Searching crystals of space group P-4m2 for a target formation energy

Target: a formation energy of −2.987 eV/atom, within 0.100 eV/atom, among 11 crystals of space group P-4m2. Candidates were calculated one by one with SevenNet-0+D3(BJ) in SevenNet. The mean nearest-neighbour distance of each candidate is already known from earlier calculations:

```
candidate     mean nearest-neighbour distance (Å)
Zr3SiO8                                    2.0100
CuAgI2                                     2.6462
In2BiAs                                    2.7384
LuNbO4                                     2.1162
Ba2Sr4SnPbO2                               2.8309
Al2SbAs                                    2.5156
Zr3TiO8                                    2.0566
CuAgBr2                                    2.5043
In2BiSb                                    2.8635
CuAgCl2                                    2.3806
MgMnS2                                     2.4010
```

Among earlier results for crystals of space group P-4m2, those with a larger mean nearest-neighbour distance mostly have a higher formation energy, which guides the choice here.

We began with CuAgBr2, which gives −0.381 eV/atom. Too high. A smaller mean nearest-neighbour distance should help, so Zr3SiO8 (2.0100 Å) comes next, giving −2.964 eV/atom. That identifies the crystal sought, and no further candidates are needed.